To determine the share of Si replaced by In at which HfTi3Si8 (Amm2) attains a lattice parameter a of 7.127 Å, within 0.010 Å, a series of PET-MAD-S 1.6 calculations was carried out in UPET. Calculations are available only at 0, 4.17, 6.25 and 12.5 %, so the search is confined to these settings.

The search begins at 6.25 %, where the value is 7.209 Å. This is too high, and a single run does not show in which direction to move, so a second calculation is made at 0 %. It gives 7.126 Å. This is close enough to the target of 7.127 Å, and the search ended after two runs. Interpolated between the runs, the setting for exactly 7.127 Å lies at about 0.08 %.